Which of 10 crystals of four elements has a longitudinal speed of sound of 8.0 km/s, within 0.1 km/s? We calculate the longitudinal speed of sound for one candidate at a time with MACE-MPA-0 in MACE.

The table below lists the mean nearest-neighbour distance of each candidate from earlier calculations.

| candidate | structure | mean nearest-neighbour distance (Å) |
|---|---|---|
| MgZnSiO4 | I2_12_12_1 | 1.7512 |
| ZrNi3Si3Ge | Pm | 2.3591 |
| Ti2Nb2VN5 | R3m | 2.1098 |
| Ni6IrRuSi8 | Pm | 2.3097 |
| TiSi2GeO8 | C2 | 1.6601 |
| Ba2ScNbSe6 | Fm-3m | 2.8007 |
| PdWMoSi3 | Amm2 | 2.5608 |
| KLaHfO4 | P4/nmm | 2.1836 |
| NiCuAgSn | Pmn2_1 | 2.6759 |
| AlGa2InSb4 | Cm | 2.7008 |

Earlier results for crystals of four elements suggest a rule. Those with a larger mean nearest-neighbour distance mostly show a lower longitudinal speed of sound, and this steers the choice.

For PdWMoSi3, the first candidate, the calculation gives 5.8 km/s. The result falls short of the target. We pick a crystal with a smaller mean nearest-neighbour distance, Ti2Nb2VN5 at 2.1098 Å, and obtain 8.1 km/s. This is the crystal the search was looking for.